**Finding the strain along [111] under uniaxial stress that gives BeTe (zinc blende) the wanted phonon-limited hole mobility at 300 K along the stress**

At which strain along [111] under uniaxial stress does the phonon-limited hole mobility at 300 K along the stress of BeTe (zinc blende) reach 1368.0 cm²/(V s), within 70.0 cm²/(V s)? I answer this question with PBEsol calculations in Quantum ESPRESSO. Mobilities combine HSE06 bands (VASP) with GGA electron–phonon couplings (Quantum ESPRESSO). For this question, I am limited to -2, -1, 0, +1 and +2 %.

The first run, at 0 %, gives 619.7 cm²/(V s). That is too low, and a single run does not tell me which way to go, so I make a second run at -2 %. It gives 1854.0 cm²/(V s).

If I draw a straight line through the last two results, it meets the target near -1.2 %. I run the closest available setting, -1 %, and obtain 1405.6 cm²/(V s). That is close enough to the target of 1368.0 cm²/(V s), and I stop after three runs.